## Setting the shortest interatomic distance of ZnO (wurtzite): a search over isotropic strain

Search over isotropic strain for ZnO (wurtzite). Goal: shortest interatomic distance 1.876 Å ± 0.002 Å. Each run uses r2SCAN in the unnamed code. Runs are available only at -5.03, -4.77, -0.75, 0 and +0.15 %.

The search begins at −5.03 %, with a result of 1.871 Å. The last result was too low. Given that stretching the lattice lengthens the bonds, −4.77 % is chosen next. It yields 1.877 Å. This meets the target. Result: −4.77 %, 1.877 Å, after two runs. Interpolating between the runs gives about −4.813 % for exactly 1.876 Å.